For AgTe3 (Im-3m), we want to find the share of Te replaced by Se at which the mean nearest-neighbour distance comes to 2.8565 Å, within 0.0100 Å. We answer this with calculations using r2SCAN in GPAW. Before we look for an answer, keep in mind that calculations can only be run at a fixed set of settings, namely 0, 33.3, 66.7 and 100 %.

The search starts at 100 %, where the result is 2.7661 Å. A value that is too low at an extreme setting narrows the search a good deal: only the settings on one side are left. Following this, we move on to 33.3 %. The calculation gives 2.9005 Å. If we draw a straight line through the last two results, it meets the target at roughly 55 %. We take the closest available setting, 66.7 %, and get 2.8592 Å. We have reached 2.8565 Å within the tolerance, and the search ends here.

Here is a summary of each run in this example, in the same order as they were carried out.

| share replaced (%) | mean nearest-neighbour distance (Å) |
|---|---|
| 100 | 2.7661 |
| 33.3 | 2.9005 |
| 66.7 | 2.8592 |